Picking a crystal by its volume per atom among crystals of space group Pm

We search 14 crystals of space group Pm for a volume per atom of 15.273 Å³, within 0.900 Å³, calculating one candidate after another with PBE in VASP. We already have the mean atomic mass of each candidate, shown below.

```
candidate,mean atomic mass (u)
SiGeSn4As8,83.92
Ba2Mg3ZrHfCo2,81.68
YGaH2O4,28.08
ScGaSb2Te5Se,107.52
GaSb3Te5Se,115.20
ScGa2InN4,44.41
HfNb3Si3Ge,76.76
Si5GeN8,23.22
SiGe3SnPbN8,48.85
Nd2Cr12AsP6,55.87
Ti4Nb2C3N3,37.94
Ti2Ni3PtSi2,65.38
Ti3MoSi3Ge,49.55
BaTiTe3,113.60
```

In earlier results for crystals of space group Pm, the volume per atom was mostly larger where the mean atomic mass was higher. This tells us which candidate to try next. The first calculation, for Ti4Nb2C3N3, gives a volume per atom of 10.382 Å³. Too low. We move to a higher mean atomic mass and take Ti3MoSi3Ge, with 49.55 u, which gives 15.052 Å³. That is close enough to 15.273 Å³. This crystal is the answer, and the search took two runs.